## Tuning the volume per atom of MgGa4CdO8 (F-43m) by biaxial strain in the (001) plane

Target: volume per atom of 11.438 Å³ for MgGa4CdO8 (F-43m), within 0.010 Å³. Setting to vary: biaxial strain in the (001) plane. Calculations with GFN1-xTB in tblite. Settings are limited to -2, -1, 0, +1 and +2 %. Other values cannot be run.

First calculation at 0 % gives 11.579 Å³. So far the value is too high. We know that stretching a crystal usually gives it more volume. That points to -2 %, which gives 11.434 Å³. That is within the tolerance. We stop here.